A density of 5.229 g/cm³, within 0.100 g/cm³, is the target for a search among 12 crystals that contain tellurium. Each candidate is calculated in turn with PBE in VASP 6.6.1.

Values of mean atomic mass, already known, are tabulated for the candidates below.

```
candidate      structure  mean atomic mass (u)
SnPb3Te2S2        P4/mmm                132.45
SnSb2Te4           I-4m2                124.66
Ca2MgTeO6          Fm-3m                 32.81
KTiTeO              Pmm2                 57.64
MgCd2HgTe4            Cm                120.01
Sn3PbTe2Se2       I4/mmm                122.06
TaTeS              F-43m                113.54
RuTeSe            Pmn2_1                102.55
Y4P2Te3            P-43m                 88.93
Sn2Te2SeS             Pm                100.61
Cd8Te3Se3S2           Pm                 98.94
Zn3Hg2Te2Se2S         Cm                104.25
```

Among crystals that contain tellurium, a higher mean atomic mass has mostly gone with a higher density in earlier results. The choice of candidate is guided by this.

1. The density of Zn3Hg2Te2Se2S, taken first, comes out as 6.191 g/cm³.
2. With the result too high, Y4P2Te3 is calculated next, as its mean atomic mass of 88.93 u is lower. The value obtained is 3.987 g/cm³.
3. A straight line through the last two results puts the target at a mean atomic mass of about 97.56 u. Of the remaining candidates, Cd8Te3Se3S2 comes nearest (98.94 u) and gives 5.276 g/cm³.

For Cd8Te3Se3S2, the 5.276 g/cm³ obtained lies within the tolerance, so Cd8Te3Se3S2 is taken as the answer.